Search among 10 crystals that contain nitrogen for a shear modulus of 44.81 GPa (tolerance 4.00 GPa). Each candidate run separately, rev-vdW-DF2 in VASP.

Candidates with their formation energy, as calculated before:

| candidate | formation energy (eV/atom) |
|---|---|
| BN (wurtzite) | -1.35 |
| Ga5BN6 (P-62m) | -0.30 |
| B3AsN2 (R32) | -0.54 |
| BSbN2 (P-3m1) | 0.39 |
| GaB5N6 (P-62m) | -1.03 |
| B2SbN3 (P6_3/mcm) | -0.40 |
| AgCNO (P2_1/m) | -0.29 |
| AlBAsN (R3m) | -0.64 |
| Ag2C2SN2O (Pm) | 0.00 |
| BN (P6_3/mmc) | -1.37 |

For crystals that contain nitrogen, earlier results give a trend: where the formation energy is higher, the shear modulus is mostly lower. The choice of candidates follows this.

Start with BN (wurtzite): 385.74 GPa. Above target, so higher formation energy next: BSbN2, formation energy 0.39 eV/atom, gives 35.95 GPa. This is too low, so the next candidate has a lower formation energy: Ag2C2SN2O, with 0.00 eV/atom. It gives 4.21 GPa. Ag2C2SN2O moved the result away from the target, against the rule of thumb. Formation energy does not decide alone. Search continues. To bring the result up, Ga5BN6 is calculated next, with a lower formation energy of -0.30 eV/atom. It gives 47.49 GPa. This crystal fits. No further candidates checked.